For CsF (rock salt), the volume per atom is to be brought to 27.25 Å³, within 0.03 Å³, by varying the strain along [001] under uniaxial stress. Calculations with r2SCAN in VASP supply the values. Runs can be performed at -0.8, 0, +0.8 and +1.6 % and at no other settings.

A first calculation at 0 % yields 27.19 Å³. So far the result is too low. It is known that stretching a crystal usually gives it more volume. The search therefore moves to +0.8 %, which gives 27.32 Å³. No setting meets the tolerance. The target of 27.25 Å³ lies between the results for 0 % and +0.8 %, which are neighbouring settings, but neither result is close enough. The closer is 0 %, with 27.19 Å³. A straight line between the two results reaches the target at about +0.37 %.